This search looks for a crystal with a volume per atom of 19.9 Å³, within 0.5 Å³, among 8 crystals of space group I4/mmm that contain oxygen. Each candidate in turn gets a PBEsol calculation in VASP. Below, each candidate appears with its known mean atomic mass.

| candidate | mean atomic mass (u) |
|---|---|
| Cu4Cl2O | 48.73 |
| Sr5Se4O | 77.00 |
| Ba4HfTi2SnO12 | 56.71 |
| Sr3Mn2Br2O5 | 51.04 |
| Ba5Se4O | 101.85 |
| Ca5Se4O | 53.23 |
| Hf2TiP2O | 80.47 |
| Cd5Se4O | 89.39 |

The search draws on earlier results for crystals of space group I4/mmm that contain oxygen, which show that a higher mean atomic mass mostly comes with a larger volume per atom.

1. The first candidate is Ba5Se4O, with a volume per atom of 33.1 Å³.
2. Too high, so we turn to Ba4HfTi2SnO12, whose mean atomic mass of 56.71 u is lower. It gives 13.3 Å³.
3. A straight line through the last two results puts the target at a mean atomic mass of about 71.76 u. Of the remaining candidates, Sr5Se4O comes nearest (77.00 u) and gives 27.6 Å³.

Based on the completed runs and the rule that guides the search, the wanted crystal should show mean atomic mass between 56.71 u and 77.00 u. None of the untried candidates lies in that window, so the search closes here. The nearest value belongs to Ba4HfTi2SnO12, which gives 13.3 Å³.